Using LDA in CP2K, we calculate the volume per atom of 11 crystals that contain sulfur one by one until one reaches 17.59 Å³, within 0.50 Å³.

The mean atomic mass of each candidate is already known and is listed in the table below.

```
candidate,structure,mean atomic mass (u)
Co3Ge2S2,R-3m,55
MgZn2SeS2,I-4m2,50
GeSnSeS,P3m1,76
CaMgAlAgS4,I-4,41
Hg6Te2Se3S,P3m1,144
ZrSnS4,P3m1,56
AlCuS2,I-42d,39
Mg5HgS6,P3m1,43
SnPb2TeS2,Immm,121
Bi4Te4SeS,P2/m,146
Sn4Pb6Te6Se3S,C2,138
```

Earlier data on crystals that contain sulfur show a tendency that helps here. Those with a higher mean atomic mass mostly also have a larger volume per atom, and the next candidate is chosen accordingly. The first candidate is Hg6Te2Se3S, with a volume per atom of 29.43 Å³. The value is too high. A lower mean atomic mass should help, so Mg5HgS6 (43 u) is next. Its result is 22.84 Å³. That is too high, so the next candidate has a lower mean atomic mass: AlCuS2, with 39 u. It gives 17.59 Å³. That is within the tolerance of the target, and this crystal is the one we wanted.